This section seeks the biaxial strain in the (100) plane at which SnO2 (rutile) attains a band gap of 4.492 eV, to within 0.010 eV, using HISS as implemented in the unnamed plane-wave code. Calculations are available only at -0.75, 0, +0.75 and +1.5 %, so the answer can be given only in terms of these settings.

A first calculation at +0.75 % gives a value of 4.293 eV. The result falls short of the target, and because one run gives no indication of direction, a second run at +1.5 % is needed. It returns 4.195 eV. A straight line through the last two runs reaches the target at about -0.77 %. The nearest available setting is -0.75 %, which gives 4.487 eV. This lies within the tolerance of the target, and the search therefore ends here.